We look for the strain along [001] under uniaxial stress at which the mean nearest-neighbour distance of BaAl4 (I4/mmm) reaches 2.882 Å, within 0.001 Å, using r2SCAN in GPAW. The available settings are -1.5, -0.75, 0, +0.75 and +1.5 %, and runs are limited to these.

At 0 %, the first result is 2.876 Å. So far the result is too low. Given that stretching a crystal usually moves its atoms apart, +0.75 % is the natural next step, and it gives 2.880 Å. Going further in the same direction, +1.5 % returns 2.882 Å. Since this falls within the tolerance, no further run is needed.